**Choice of biaxial strain in the (111) plane for a target strain normal to the plane of C (diamond)**

For C (diamond), the biaxial strain in the (111) plane giving a strain normal to the plane of -0.11 % (within 0.01 %) is determined by PBEsol calculations in Quantum ESPRESSO 7.5. Only the settings -1, -0.5, +0.5 and +1 % are accessible to the calculations.

Starting at -1 %, the result is 0.11 %. As the value is too high and a crystal that is stretched in a plane usually gets thinner across it, the next run uses +0.5 %. The result is -0.05 %. A straight line through the two latest results meets the target near +1.06 %, so +1 % is run next. It gives -0.10 %. The result meets the target of -0.11 % within tolerance, so the search stops here, after three runs.